The target is a density of 5.629 g/cm³ for GePbP2 (P3m1), within 0.020 g/cm³, and the setting to find is the biaxial strain in the (0001) plane. The runs used PBE+D3(BJ) in GPAW. Runs are possible only at -3.6, -2.4, -1.2 and 0 %.

I started at 0 %, which gives 5.272 g/cm³. The value so far is too low. Since stretching a crystal usually lowers its density, the next run was −1.2 %, which gave 5.378 g/cm³. A linear estimate through the last two runs gives about −4.0 %. −3.6 % is the nearest setting there, with 5.631 g/cm³. That is close enough to 5.629 g/cm³, so no further runs are needed.